Bi3SbTe4Se2 (Pm): setting the density by biaxial strain in the (010) plane

Calculations in VASP with r2SCAN+D3(BJ) are used here. They should find the biaxial strain in the (010) plane at which Bi3SbTe4Se2 (Pm) reaches a density of 7.147 g/cm³, within 0.020 g/cm³. For this search, the available settings are -2, -1, 0, +1 and +2 %. Values in between cannot be calculated.

Run one is at 0 %. It yields 7.243 g/cm³. We know that stretching a crystal usually lowers its density. The current value is too high. This points to +1 % as the next setting. The result is 7.133 g/cm³. It meets the tolerance. In total the search took two runs. Exactly 7.147 g/cm³ lies at about +0.87 %, interpolated between runs.